Locating the pressure at which AlGaBN3 (P3m1) reaches a target band gap

Calculations with GLLB-SC in GPAW 26.7.0 determine at which pressure the band gap of AlGaBN3 (P3m1) comes to 4.97 eV within 0.01 eV. We relax all crystal structures with PBE before these calculations. The available settings are limited to 0, 1.5, 3 and 4.5 GPa.

Our starting point is 0 GPa, with a result of 4.91 eV. Since the first run starts from the edge of the range and gives too low a value, the search can only move one way. The run with 1.5 GPa follows and gives 4.97 eV. At 1.5 GPa, the value of 4.97 eV lies within the tolerance, so the search stops here after two runs.